To find a band gap of 3.228 eV, within 0.100 eV, among 15 crystals that contain tin, we evaluate the candidates one at a time with PBE in Quantum ESPRESSO. A prior relaxation with PBEsol supplies the crystal structures for these calculations.

We already know the mean atomic mass of every candidate and list it below.

| candidate | structure | mean atomic mass (u) |
|---|---|---|
| Si7Sn | I-42m | 39.4 |
| Rb2SnPbI6 | P4/mmm | 125.8 |
| Cu2SnBi | P-6m2 | 113.7 |
| Si3Ge4Sn | P-43m | 61.7 |
| Ba3Nb2SnO9 | P-3m1 | 57.4 |
| Si3Sn | P-3m1 | 50.7 |
| Ge9Sn4C3 | P3m1 | 72.8 |
| HfSiSnO6 | P2 | 46.8 |
| SnSiO4 | Ima2 | 35.1 |
| Mg2SiSnO6 | R3 | 29.1 |
| Sr2ZrSnO6 | I4/m | 48.1 |
| TiSnO3 | R-3 | 42.9 |
| TiWSn4 | Fdd2 | 117.8 |
| LuPtSn2 | P4/mmm | 151.9 |
| BaSrSnPbO6 | F-43m | 64.7 |

The search draws on a trend among crystals that contain tin: in earlier results, those with a higher mean atomic mass mostly show a smaller band gap.

A calculation for Cu2SnBi, the first candidate, yields 0.000 eV.

Since the value is too low, the search moves to Mg2SiSnO6, whose mean atomic mass is lower at 29.1 u. Its result is 3.297 eV.

The search therefore ends with this crystal, after two runs.